Using the unnamed code and r2SCAN, we search for the strain along [0001] under uniaxial stress at which ScInN2 (R-3m) reaches a minimum optical phonon frequency of 156.21 cm⁻¹ within 0.90 cm⁻¹. Calculations are available only at the following settings: -4.5, -3, -1.5 and 0 %.

Starting at 0 %, the calculation yields 137.54 cm⁻¹. Our first choice was an extreme setting, and it produced a value that is too low. Only one side of the range is left to search. Running -1.5 % gives 144.13 cm⁻¹. Fitting a straight line to the last two results puts the target at roughly -4.2 %. Running at -4.5 %, the nearest setting, gives 156.46 cm⁻¹. That value lies close enough to the target of 156.21 cm⁻¹, and the search stops after three runs.